Which of 15 crystals of two elements has a band gap of 1.38 eV, to within 0.10 eV? Candidates are calculated one after another with PBEsol in Elk. The crystal structures had been relaxed with rev-vdW-DF2 before these calculations were performed.

The values of the mean atomic mass, known beforehand for all candidates, are given in the table below.

| candidate | structure | mean atomic mass (u) |
|---|---|---|
| BN | P-6m2 | 12 |
| MnCl2 | R-3m | 42 |
| BN | R3m | 12 |
| MnI2 | C2/m | 103 |
| GaN | Fmm2 | 42 |
| BN | Fmm2 | 12 |
| BN | zinc blende | 12 |
| BAs | zinc blende | 43 |
| SnO | Pmn2_1 | 67 |
| BN | P6_3/mmc | 12 |
| BN | wurtzite | 12 |
| PbS | rock salt | 120 |
| BN | rock salt | 12 |
| PbO | Pmn2_1 | 112 |
| PbS | Cmcm | 120 |

Among crystals of two elements, earlier results indicate that a higher mean atomic mass mostly goes with a smaller band gap. The choice of candidates follows this trend.

The initial calculation, for BN (P-6m2), returns 4.23 eV. That is too high, so the next candidate has a higher mean atomic mass: MnI2, at 103 u. It gives 1.15 eV. Too low. The search turns to SnO, whose mean atomic mass of 67 u is lower, and finds 1.33 eV. This lies within the tolerance around the target of 1.38 eV, so this crystal is the one sought. The search required three runs.